RuO2 (rutile): finding the right thickness of a film with (100) faces for a target mean nearest-neighbour distance

Looking for the thickness of a film with (100) faces that puts the mean nearest-neighbour distance of RuO2 (rutile) at 1.9142 Å to within 0.0010 Å, using SevenNet-0 calculations in SevenNet 0.13.0. The available settings are limited to 4.5, 6.7, 8.9 and 11.2 Å, and the answer must be sought among these.

First run at 8.9 Å: 1.9294 Å.

That is too high, and one run doesn't show which way to go, so we tried 11.2 Å next. It gives 1.9350 Å.

Wrong way. A run at 6.7 Å, on the opposite side, gives 1.9237 Å.

The last step went the right way but not far enough, so we went on to 4.5 Å. It gives 1.9145 Å.

That is within the tolerance, so the search stops here after four runs.